## Tuning HfPtSe4 (P2/m) to a set volume per atom through the strain along [001] under uniaxial stress

Target: a volume per atom of 22.83 Å³ for HfPtSe4 (P2/m), within 0.01 Å³. The strain along [001] under uniaxial stress is varied. Runs use MACE-MPA-0+D3(BJ) in MACE. Runs are available only at 0, +0.5, +1 and +1.5 %.

At 0 %, the first run gives 22.72 Å³. Current value: too low. It is known that stretching a crystal usually gives it more volume. That points to +0.5 %, which gives 22.76 Å³. A straight line through the last two runs reaches the target at about +1.37 %. The nearest setting available is +1.5 %. It gives 22.83 Å³. This meets the target of 22.83 Å³. No further runs.